Finding the thickness of a film with (11-20) faces that gives GaP (wurtzite) a chosen ionisation energy

Let me now determine at which thickness of a film with (11-20) faces the ionisation energy of GaP (wurtzite) equals 5.434 eV to within 0.010 eV. I calculate it with revPBE, running GPAW. Keep in mind that the only settings I am able to compute are 5.8, 7.8, 9.7 and 11.6 Å.

At 11.6 Å I obtain 5.375 eV. My first run used a setting at one end of the range, and the value came out too low. That leaves settings on one side only, so I try 7.8 Å next, which gives 5.521 eV. One result at 7.8 Å and one at 11.6 Å enclose the target. The run at 9.7 Å, between the two, gives 5.435 eV. That is within the tolerance, so I stop here.